We have 14 films with (100) faces that contain bromine. We want one with an electron affinity of 4.02 eV, give or take 0.10 eV. Each candidate is calculated in turn, using PBEsol in Quantum ESPRESSO. Earlier calculations give the band gap of each candidate. They are listed below.

```
candidate         crystal structure                    film  band gap (eV)
LiSbBr2F2(100)               Pmn2_1                   7.8 Å          3.115
Mg3Br4F2(100)                I4/mmm                   3.9 Å          2.629
CsPbBr3(100)                 I4/mcm                   4.1 Å          1.879
Cs2SnBrCl5(100)                I4mm                  11.1 Å          2.372
CsSrBr3(100)                   Pnma                   8.4 Å          4.213
SrBrF(100)                   P4/nmm                   6.3 Å          3.866
Na5Br2Cl3(100)                 C2/m                   9.1 Å          4.359
PbBrF(100)                   P4/nmm                  10.4 Å          2.781
PbHBrO(100)                    Pnma                   7.3 Å          2.854
LiAg2Br3(100)                  Cmmm                   8.4 Å          0.889
Mg3H2Br2Cl2(100)                  –  7 Å, Br at the surface          4.171
BaBiBrO2(100)                  I4mm                   4.1 Å          2.717
K5Br2Cl3(100)                  Immm                   4.5 Å          4.435
LiCuBr2(100)                 Pmn2_1                   4.0 Å          2.557
```

We can use a trend seen in films with (100) faces that contain bromine. Those with a larger band gap mostly have a smaller electron affinity. First up: CsSrBr3(100). We get an electron affinity of 2.34 eV. To bring the value up, the next candidate has a smaller band gap: LiCuBr2(100) (2.557 eV). The result is 2.81 eV. With the result below the target, the search moved to LiAg2Br3(100), whose band gap is smaller at 0.889 eV, and obtained 4.17 eV. Too high, so the next pick has a larger band gap. That is CsPbBr3(100), at 1.879 eV, and it comes out at 3.96 eV. So this is the crystal that matches the target of 4.02 eV. The search ends.